At what share of P replaced by As does the volume per atom of P3N5 (Imm2) come to 9.353 Å³, within 0.100 Å³? To answer this, we ran calculations with PBEsol in VASP at a sequence of settings. Only the settings 0, 33.3, 66.7 and 100 % were available for runs, and no values between them have been computed.

We began at 33.3 % and obtained 10.120 Å³. Since the value was above the target and one run alone gave no indication of direction, we tried 66.7 % next and obtained 10.597 Å³. Since the previous step led away from the target, the next run was placed on the opposite side, at 0 %, giving 9.319 Å³. This lies within the tolerance, so the search ended here after three runs.